Goal: a volume per atom of 11.77 Å³, to within 0.70 Å³. The candidates are 10 crystals of three elements. rev-vdW-DF2 calculations in VASP are run for one at a time. Each candidate comes with a known mean atomic mass:

```
candidate,structure,mean atomic mass (u)
ReMoS4,R3m,68
GeSnO2,Pmm2,56
MnGeCl6,R3,43
MgZnI4,P2/m,100
Ti2Si3C5,R3m,24
W2Se3S,P-6m2,106
ZnCdTe2,P-3m1,108
CoRuSn8,I-4c2,111
TaGa2Ni,I4/mmm,95
ZnPbTe2,P3m1,132
```

The choice is guided by earlier results. In crystals of three elements, a higher mean atomic mass mostly comes with a larger volume per atom. For ReMoS4, the first candidate, the calculation gives 17.66 Å³. Too high. We move to a lower mean atomic mass and pick MnGeCl6 (43 u). The result is 23.55 Å³. MnGeCl6 did not follow the trend. Its result lies further from the target. Clearly mean atomic mass is only part of the picture. The search goes on. As the result exceeds the target, the next candidate has a lower mean atomic mass. This is Ti2Si3C5, at 24 u, which gives 11.45 Å³. The result matches 11.77 Å³ within the tolerance. The search among the crystals stops here.